Goal: find the pressure at which the mean nearest-neighbour distance of ZnCdO2 (I4_1/amd) reaches 2.0789 Å, within 0.0010 Å. Calculations with PET-MAD-S 1.6 in UPET 0.3.1 are used to answer this. Only 0, 2.5, 5 and 10 GPa are available as settings for the runs.

A first run is made at 0 GPa and gives 2.0859 Å. Because pressure usually brings the atoms closer together, a value that is too high means stepping toward 2.5 GPa. Result: 2.0786 Å. Close enough to 2.0789 Å. Done after two runs.